## A chosen minimum direct gap for YCl3 (P6_3/m), reached by varying the strain along [0001] under uniaxial stress

We look for the strain along [0001] under uniaxial stress that brings the minimum direct gap of YCl3 (P6_3/m) to 3.806 eV (tolerance 0.010 eV), calculating with PBEsol in SIESTA 5.4.2. The crystal structures were relaxed beforehand with r2SCAN. Keep in mind that runs are restricted to -2.4, -1.6, -0.8 and 0 %.

We start at −2.4 % and get 3.683 eV. Too low on the first run, at the edge of the range. Only one direction is left to search. With −1.6 %, the result is 3.727 eV. Drawing a straight line through the last two results gives roughly −0.16 %. The nearest setting we can use is 0 %, and it gives 3.824 eV. With −1.6 % and 0 % on opposite sides of the target, the next run is at −0.8 %, which gives 3.774 eV. Between −0.8 % and 0 % there are no other settings, and the target of 3.806 eV lies between their results. Neither result is within the tolerance, so no setting fits. The best we have is 0 %, giving 3.824 eV. A linear estimate places the target near −0.29 %.